Goal: find the biaxial strain in the (001) plane at which the in-plane stress of GeO2 (rutile) reaches -2.3 GPa, within 0.5 GPa. Calculations with rigid-ion Morse in LAMMPS 22 Jul 2025. The grid of settings is fixed at -1, -0.5, +0.5 and +1 %, so every run has to use one of these.

First run at -1 % gives -5.3 GPa.

Current result: too low. Because more stretching needs more tensile stress, +0.5 % is the setting to try next. The run gives 2.4 GPa.

Drawing a line through the last two results gives about -0.42 %. At -0.5 % the result is -2.6 GPa.

Done: -2.6 GPa at -0.5 %. Three runs in all.